Thickness of a film with (10-10) faces and the net spin moment per atom of Mn2P (P-62m)

The target was a net spin moment per atom of 1.213 μB, within 0.010 μB, for Mn2P (P-62m), to be reached by choosing the thickness of a film with (10-10) faces. The calculations were done with PBEsol in the unnamed plane-wave code. The settings open to the runs were limited to 5.2, 10.4, 15.6 and 20.8 Å.

A first run was made at 5.2 Å, giving 1.609 μB. Because the first run had already used an extreme setting and its value was too high, the search could only move in one direction. The next run used 15.6 Å, which gave 1.216 μB. Since this lay within the tolerance, the search was complete.